At which biaxial strain in the (100) plane does the volume per atom of Al6Ni3PtRh2 (Pmm2) reach 13.07 Å³, within 0.03 Å³? Calculations with PBEsol in VASP answer this. Calculations are available only at the following settings: 0, +1.5, +3 and +4.5 %.

Our starting point is 0 %, which gives 12.71 Å³. The value so far is too low. Since stretching a crystal usually gives it more volume, the next setting should lie on the side this indicates, so we try +1.5 %. It gives 12.88 Å³. A straight line through the last two runs reaches the target at about +3.2 %. The nearest available setting is +3 %, which gives 13.09 Å³. The search therefore ends after three runs, since the result is within the tolerance.

All the runs discussed so far appear in the table below, listed in the order they were done.

```
strain (%)	volume per atom (Å³)
0	12.71
1.5	12.88
3	13.09
```